The band gap of crystals of three elements: a search for a target value

Out of 14 crystals of three elements, we look for a crystal whose band gap comes to 1.72 eV, allowing 0.20 eV. Its band gap is computed candidate by candidate with HSE06 in VASP 6.6.1. Before these calculations, the crystal structures had been relaxed with a different method, namely PBE. Below, the candidates are listed together with their mean atomic mass, which is already known.

| candidate | structure | mean atomic mass (u) |
|---|---|---|
| BaMg2P2 | P-3m1 | 50 |
| Na2NiF6 | Fm-3m | 24 |
| CsMgCl3 | P6_3/mmc | 53 |
| MnWO4 | Cmmm | 50 |
| Sc4InN5 | C2/m | 36 |
| ZrGe3O8 | Pmmm | 36 |
| ScIn5N6 | Cm | 59 |
| Zn3Te2Se | P3m1 | 88 |
| NaPH6 | R-3m | 8 |
| GdPtBi | half-Heusler | 187 |
| Li6ZnO4 | P4_2/nmc | 16 |
| NaNbO3 | R3c | 33 |
| GeSn5N8 | I-4 | 56 |
| Na3ScCl6 | P2_1/c | 33 |

In earlier results for crystals of three elements, a higher mean atomic mass has mostly been accompanied by a smaller band gap. We use this trend to decide which of the candidates to examine.

Taking MnWO4 first, we obtain 0.00 eV. The result falls short of the target. We therefore choose Li6ZnO4, with its lower mean atomic mass of 16 u, and the calculation gives 5.30 eV. That result is too high, so a crystal with a higher mean atomic mass comes next: Sc4InN5, whose mean atomic mass is 36 u. It gives 1.79 eV. This is within the tolerance around the target of 1.72 eV, so the crystal sought has been found.